This search concerns GaPbTe (R-3m): which biaxial strain in the (0001) plane brings its mean nearest-neighbour distance to 2.7345 Å, within 0.0004 Å? Each run is a calculation with rev-vdW-DF2 in VASP. Only the settings -1.5, -1, -0.5 and 0 % are available for runs.

Starting at −1.5 %, the result is 2.7299 Å.

The value obtained is too low. Physically, stretching a crystal usually moves its atoms apart. The search accordingly proceeds to −0.5 %, with a result of 2.7345 Å.

Since this is within the tolerance, the search is closed, having taken two runs in total.